Which of the crystals of space group Cmmm has the wanted transverse speed of sound

Among 12 crystals of space group Cmmm, we look for a transverse speed of sound of 2.724 km/s, within 0.070 km/s. Calculations with MACE-MPA-0 in MACE 0.3.16 test the candidates one after another.

We start from earlier calculations. They give the following mean nearest-neighbour distance for the candidates.

| candidate | mean nearest-neighbour distance (Å) |
|---|---|
| Mg5ZnS6 | 2.59 |
| MnFe3Co2 | 2.46 |
| Zr3GeO8 | 2.01 |
| NbW3 | 2.75 |
| V2ZnAl5 | 2.60 |
| Fe5CuPt2 | 2.62 |
| ZrV | 2.81 |
| SrPd4Pt | 2.79 |
| Al3Cu | 2.71 |
| ZrHfCo4Si4 | 2.37 |
| BaSrLi8B4O12 | 1.68 |
| TiSiGe2O8 | 1.85 |

A rule from earlier results applies to crystals of space group Cmmm. Those with a larger mean nearest-neighbour distance mostly have a lower transverse speed of sound. So the mean nearest-neighbour distance guides the choice.

We start with BaSrLi8B4O12. The result is 3.230 km/s.

Too high. We move to a larger mean nearest-neighbour distance and pick TiSiGe2O8 (1.85 Å). The result is 5.207 km/s.

The result for TiSiGe2O8 moved away from the target. The rule of thumb failed here. Mean nearest-neighbour distance is not all that counts. The search goes on. Since the result is too high, SrPd4Pt is taken next, with its larger mean nearest-neighbour distance of 2.79 Å. It gives 2.125 km/s.

By a straight line through the last two points, the target needs a mean nearest-neighbour distance near 2.61 Å. V2ZnAl5 is closest, at 2.60 Å, and gives 4.000 km/s.

Above target, so the search turns to a larger mean nearest-neighbour distance. NbW3 has 2.75 Å and gives 2.777 km/s.

This is within the tolerance. It is the crystal we were looking for.